**The share of Si replaced by Ge at which Pd3PtSi4 (Cmc2_1) reaches a chosen Young's modulus**

The task is to find the share of Si replaced by Ge at which the Young's modulus of Pd3PtSi4 (Cmc2_1) reaches 154.25 GPa, within 2.00 GPa. We answer it with PET-OMat-S calculations in UPET. Here the available settings are 0, 25, 50, 87.5 and 100 %, and results exist for no others.

A first calculation at 100 % yields 121.08 GPa. We started at one end of the available settings, and the value there is too low. Only the settings on the opposite side can help, so the next run uses 87.5 % and yields 123.11 GPa. This moved towards the target but fell short, so we go further, to 25 %, and obtain 148.13 GPa. On a straight line through the last two points, the target lies at about 10 %. The closest setting we can use is 0 %, and there the result is 153.29 GPa. The result agrees with 154.25 GPa to within the tolerance, and no further runs are needed.